Which number of layers gives the wanted ionisation energy for MoTe2 (P6_3/mmc)

The ionisation energy of MoTe2 (P6_3/mmc) should come to 5.01 eV, within 0.01 eV. I searched for the number of layers that does this, using rev-vdW-DF2 in Quantum ESPRESSO. We can only run it at 1, 2, 3 and 4 layers.

The first run, at 4 layers, gave 4.98 eV.

The value from the first run was too low, and that run already used an extreme setting. So the search can only go one way. 2 layers comes next and gives 5.05 eV.

2 layers and 4 layers give results on either side of the target. So I went to 3 layers in between, which gave 5.01 eV.

This lies within the tolerance of the target. The search took three runs.